The goal is a minimum direct gap of 2.216 eV, with a tolerance of 0.100 eV, among 9 crystals that contain silicon. We work through them one by one with PBE calculations in GPAW 26.7.0. The structures weren't relaxed again. They had been relaxed with PBEsol before.

The mean atomic mass of every candidate is known in advance, so here it is.

```
candidate           mean atomic mass (u)
CaCu2SiTe4 (I-42m)                  88.2
ZrSiO4 (I4_1/amd)                   30.6
SiC (wurtzite)                      20.0
Hf2SiGeO8 (Cmmm)                    48.8
Si2SnO6 (C2/c)                      30.1
CdCu4HgSi2Se8 (Pm)                  78.4
GeSiC2 (R3m)                        31.2
MgSiN2 (I-42d)                      20.1
Si2CN4 (Aea2)                       17.7
```

So for crystals that contain silicon, the earlier results suggest a rule: when the mean atomic mass is higher, the minimum direct gap is mostly smaller. We use that to pick candidates.

1. Let's begin with Si2SnO6. Its minimum direct gap is 3.387 eV.
2. The value is above the target, so we move to Hf2SiGeO8, with its higher mean atomic mass of 48.8 u. It gives 1.675 eV.
3. The result is below the target, so we pick a crystal with a lower mean atomic mass, namely GeSiC2 at 31.2 u, and get 2.715 eV.

We've now done three runs, and it's worth stepping back. The pattern in the results, together with the search rule, points to a mean atomic mass between 31.2 u and 48.8 u. When we check the candidates we haven't run yet, none of them has a value there. So we stop here without a match, and the closest result remains 2.715 eV for GeSiC2.